### Finding the biaxial strain in the (001) plane at which Ge3SnO8 (C2/m) reaches a target band gap

Here the biaxial strain in the (001) plane is varied until the band gap of Ge3SnO8 (C2/m) comes to 0.79 eV, allowing 0.02 eV either way. Each run is a PBE calculation in VASP 6.6.1. Only the following settings can be run: -1, -0.5, 0, +0.5 and +1 %.

Starting at −1 %, the calculation gives 1.06 eV.

The first run used a setting at one end of the range, and its value came out too high. That leaves only the settings on one side, so the next run uses −0.5 %. It gives 0.96 eV.

A linear estimate based on the last two runs suggests +0.35 %. The closest setting is +0.5 %, and the calculation there gives 0.80 eV.

That is within tolerance of the target, so the search stops here.